For Si7Ge8Sn (Cm), I searched for the biaxial strain in the (100) plane that sets its mean nearest-neighbour distance to 2.395 Å, within 0.002 Å, using MACE-MPA-0 in MACE 0.3.16. I could only run the calculations at -2.4, -1.2, 0, +1.2 and +2.4 %, so the answer has to come from those settings.

I began with 0 %, which gives 2.423 Å. So far the value was too high. It is well established that stretching a crystal usually moves its atoms apart, so the next setting to try was -1.2 %, and it gave 2.409 Å.

A straight line through the last two runs reaches the target at about -2.4 %. The nearest setting available is -2.4 %, and it gives 2.395 Å. This falls within the tolerance, and I stopped there.